The question here is what biaxial strain in the (001) plane brings the density of YAgTeS (Pmm2) to 6.079 g/cm³, to within 0.010 g/cm³. Calculations with PET-OMat-S+D3(BJ) in UPET answer it. The runs are limited to the following settings: -2, -1, 0, +1 and +2 %.

The first calculation, at -2 %, gives 6.127 g/cm³. Stretching a crystal usually lowers its density. Given that the value is too high, -1 % is the sensible next setting, and it gives 6.075 g/cm³. Good enough. The search ends here, after two runs in total. Interpolated, the setting for exactly 6.079 g/cm³ is about -1.08 %.